Which of 13 crystals of space group I-4 has a maximum zone-centre phonon frequency without LO shift of 412 cm⁻¹, within 20 cm⁻¹? The maximum zone-centre phonon frequency without LO shift is calculated for one candidate at a time, with PBEsol in the unnamed code. Known beforehand is the mean atomic mass of each candidate:

```
candidate   mean atomic mass (u)
ScPO4                         23
LaYV2O8                       38
Al4GaP5                       33
InAg2BS4                      59
BeSeO4                        25
ZnCuAgGeS4                    55
ZrHfGeSnO8                    49
ZnAg2SiSe4                    78
In2AgAuS4                     83
GaAg2BS4                      53
AlAg2BS4                      48
Hf2NbAlO8                     50
AlCu2BS4                      37
```

A rule from earlier results applies to crystals of space group I-4. Those with a higher mean atomic mass mostly have a lower maximum zone-centre phonon frequency without LO shift. So the mean atomic mass guides the choice.

First up: BeSeO4, with a maximum zone-centre phonon frequency without LO shift of 872 cm⁻¹. The value is above the target. Next is InAg2BS4, with a higher mean atomic mass of 59 u. It gives 606 cm⁻¹. Above target, so the search turns to a higher mean atomic mass. ZnAg2SiSe4 has 78 u and gives 385 cm⁻¹. Summary of the search: three runs in total, and no crystal found. Judging by the results and the guiding rule, the wanted mean atomic mass lies between 59 u and 78 u. No untried candidate has a value in this interval. Nearest was ZnAg2SiSe4, with 385 cm⁻¹.